Tuning SrBiAsO6 (P312) to a chosen density by varying the biaxial strain in the (0001) plane

Our aim is a density of 6.15 g/cm³ for SrBiAsO6 (P312), within 0.02 g/cm³. The setting to vary is the biaxial strain in the (0001) plane, and each run is a PET-OMAD-S calculation in UPET. Runs can be done at -2.4, -1.2, 0, +1.2 and +2.4 %, but not at any setting in between or beyond.

A first calculation at 0 % yields 6.03 g/cm³. The current result is too low. Given that stretching a crystal usually lowers its density, the setting −1.2 % is the sensible next step, and it yields 6.10 g/cm³.

A straight line through the last two runs reaches the target at about −2.1 %. The nearest available setting is −2.4 %, which gives 6.18 g/cm³. No setting hits the target. The target of 6.15 g/cm³ lies between the results for −2.4 % and −1.2 %, which are neighbouring settings, but neither is close enough. The nearest is −2.4 % with 6.18 g/cm³. A straight line between the two results reaches the target at about −2.0 %.